The volume per atom of Y2Cl3 (C2/m) depends on the biaxial strain in the (001) plane, and PBE runs in VASP 6.6.1 are used to find where it reaches 28.05 Å³, within 0.08 Å³. The set of permitted settings is limited to 0, +1.2, +2.4 and +3.6 %.

Starting at 0 %, the run returns 27.47 Å³. +1.2 % is chosen next because the value is too low and stretching a crystal usually gives it more volume. The calculation returns 28.00 Å³. This is within the tolerance of the target, and the search ends after two runs.